A crystal with a target surface energy from a set of films with (110) faces

Among 10 films with (110) faces, we search for one with a surface energy of 0.80 J/m², within 0.06 J/m². Candidates are calculated one at a time with LDA in VASP. The mean nearest-neighbour distance of each candidate is known from earlier calculations:

```
candidate	crystal structure	film	mean nearest-neighbour distance (Å)
PbSe(110)	rock salt	17.4 Å	2.8805
Al2CuRu(110)	P4/mmm	6.4 Å	2.5275
Na2S(110)	antifluorite	20.3 Å	2.7359
GaSb(110)	zinc blende	10.7 Å	2.6115
CuAsN2(110)	I-42d	6.4 Å	1.8204
In2CoNi(110)	P4/mmm	8.6 Å	2.5895
InCdAg(110)	Fmmm	7.0 Å	2.7947
ScInN2(110)	P4/mmm	9.0 Å	2.1974
InAlN2(110)	I-42d	9.9 Å	1.9078
Fe3NiB2(110)	Fmm2	7.0 Å	2.0122
```

For films with (110) faces, earlier results show that a larger mean nearest-neighbour distance mostly goes with a lower surface energy, and the choice of candidates follows this.

1. The surface energy of Al2CuRu(110), the first candidate, comes out as 1.93 J/m².
2. This is too high, so a crystal with a larger mean nearest-neighbour distance is next: PbSe(110), at 2.8805 Å. It gives 0.51 J/m².
3. A linear estimate from the last two results gives a mean nearest-neighbour distance of about 2.8084 Å. The closest remaining candidate, InCdAg(110) at 2.7947 Å, yields 0.84 J/m².

The result meets the target of 0.80 J/m² within tolerance, and the search ends with this crystal after three runs.